InAs (zinc blende): which share of In replaced by B gives a lattice parameter a of 4.783 Å, to within 0.070 Å? Calculations with PET-OMAD-S in UPET 0.3.1 should answer this. The available settings are 0, 25, 75 and 100 %. No runs are possible between or beyond them.

First run at 0 %: 6.093 Å. An end setting was used first and its value is too high. Only one side is left to search, and 25 % comes next, with 5.758 Å. Drawing a straight line through the last two points puts the target near 98 %. The closest setting on offer is 100 %. Result: 4.778 Å. That meets the target of 4.783 Å within tolerance. No further runs needed.

The table below gives every run, in the order carried out.

| share replaced (%) | a (Å) |
|---|---|
| 0 | 6.093 |
| 25 | 5.758 |
| 100 | 4.778 |